Finding a crystal with a set bulk modulus among elemental crystals

The task was to find, among 14 elemental crystals, one whose bulk modulus was 55.2 GPa within 10.0 GPa. Candidates were calculated one at a time with PET-OMAD-S in UPET 0.3.1. The volume per atom of each candidate was known from earlier calculations:

| candidate | structure | volume per atom (Å³) |
|---|---|---|
| Sn | Cmcm | 37.634 |
| Cu | R-3m | 11.330 |
| Mn | fcc | 10.367 |
| Si | Pm-3m | 15.815 |
| Si | I4_1/amd | 15.045 |
| Ga | Cmce | 19.083 |
| Li | fcc | 20.223 |
| Os | hcp | 13.875 |
| Ge | I4_1/amd | 18.316 |
| P | R-3m | 14.929 |
| Rh | R-3m | 13.478 |
| Bi | Pm-3m | 33.335 |
| Sb | R-3m | 29.765 |
| W | bcc | 15.705 |

In earlier results for elemental crystals, the bulk modulus was mostly lower when the volume per atom was larger. The candidates were chosen with this in mind.

We started with Li, which gave 13.4 GPa.

This was too low, so the next candidate had a smaller volume per atom: Ge, at 18.316 Å³. It gave 77.4 GPa.

A linear estimate from the last two results gave a volume per atom of about 18.977 Å³. The closest remaining candidate was Ga (19.083 Å³), which gave 56.8 GPa.

With this result the crystal was identified, and the search was complete.